### Determination of the pressure giving a set longitudinal speed of sound for NaYS2 (R-3m)

We seek the pressure that brings the longitudinal speed of sound of NaYS2 (R-3m) to 5.41 km/s, within 0.01 km/s, using PBEsol calculations in Quantum ESPRESSO. The admissible settings are 0, 0.5, 1 and 2 GPa, and no others.

First result, at 2 GPa, is 5.54 km/s.
Since the first run already sat at an end of the range and came out too high, every remaining candidate lies on one side of it. Next: 0.5 GPa. Result: 5.33 km/s.
By a straight line through the last two points, the target lies at about 1.07 GPa. Next run at 1 GPa, the nearest possible setting, gives 5.40 km/s.
This is close enough to the target, and the search ends here after three runs.